To find, among 9 films with (11-20) faces that contain oxygen, the one with a work function of 4.42 eV, within 0.05 eV, I calculated the candidates one by one using PBEsol in GPAW. The following table gives the mean nearest-neighbour distance of all the candidates, as found in earlier calculations.

| candidate | crystal structure | film | mean nearest-neighbour distance (Å) |
|---|---|---|---|
| Ti2CoO3(11-20) | – | 8 Å, Co at the surface | 2.0479 |
| TiO(11-20) | – | 8 Å, Ti at the surface | 2.0680 |
| WO3(11-20) | P6/mmm | 4.9 Å | 1.8115 |
| NaCoO2(11-20) | R-3m | 7.2 Å | 1.9771 |
| CuRhO2(11-20) | R-3m | 7.7 Å | 1.8727 |
| MnZnO2(11-20) | P-6m2 | 7.1 Å | 1.9956 |
| Ti2CO(11-20) | R-3m | 7.5 Å | 2.0394 |
| Ti2SnO3(11-20) | – | 8 Å, Sn at the surface | 2.0968 |
| AlInCO(11-20) | P3m1 | 8.5 Å | 1.9402 |

Earlier results for films with (11-20) faces that contain oxygen show that those with a larger mean nearest-neighbour distance mostly have a smaller work function, and I used this to guide the choice.

1. I started with CuRhO2(11-20), whose work function came out at 4.60 eV.
2. This was too high, which called for a larger mean nearest-neighbour distance. I chose AlInCO(11-20) at 1.9402 Å, and the result was 4.41 eV.

That makes this crystal the one being looked for, and the search stops here.